# Finding a target density of states near the Fermi level among films that contain niobium

I tried to identify which of 9 films that contain niobium has a density of states near the Fermi level matching 0.49 states/eV per atom within 0.02 states/eV per atom. For this I ran PBE calculations in Quantum ESPRESSO, one candidate at a time.

The table below lists the mean nearest-neighbour distance of each candidate, taken from earlier calculations.

| candidate | crystal structure | film | mean nearest-neighbour distance (Å) |
|---|---|---|---|
| NbB(001) | Cmcm | 6.3 Å | 2.05 |
| Nb2GeSe(100) | Imm2 | 6.9 Å | 2.57 |
| Nb2AsP(010) | Imm2 | 5.2 Å | 2.52 |
| NbW(010) | Cmmm | 18.2 Å | 2.77 |
| TiNbCN(11-20) | R3m | 6.2 Å | 2.05 |
| Nb3AsP2(010) | Imm2 | 10.1 Å | 2.50 |
| NbMoCN(11-20) | P6_3mc | 5.9 Å | 2.07 |
| NbMnP2(10-10) | P-3m1 | 8.6 Å | 2.39 |
| Ti2NbN3(001) | I4/mmm | 12.9 Å | 2.09 |

Among films that contain niobium, a larger mean nearest-neighbour distance mostly goes with a higher density of states near the Fermi level, according to earlier results. This helped me decide which candidate to try. I started with Nb2GeSe(100), which gave 0.88 states/eV per atom. The value was too high. I therefore picked TiNbCN(11-20), with a smaller mean nearest-neighbour distance of 2.05 Å, and got 0.45 states/eV per atom. I drew a straight line through my last two results, which reaches the target at a mean nearest-neighbour distance of roughly 2.10 Å. I therefore chose Ti2NbN3(001), whose mean nearest-neighbour distance is 2.09 Å, and got 0.48 states/eV per atom. I took this crystal as the answer, having made three runs.